This search determined the share of Te replaced by Se at which the lattice parameter a of BaTe (rock salt) equalled 6.71 Å within 0.02 Å, using PBE+D4 in VASP. Only the settings 0, 25, 50, 75 and 100 % were open to calculation.

The first run, at 100 %, gave 6.59 Å.

The first run, at an extreme setting, had fallen short of the target. With only one direction open, 50 % came next. Its result was 6.80 Å.

From the last two runs, a linear estimate placed the target at roughly 71 %. The nearest setting available was 75 %, which gave 6.70 Å.

This was within the tolerance, and the search ended.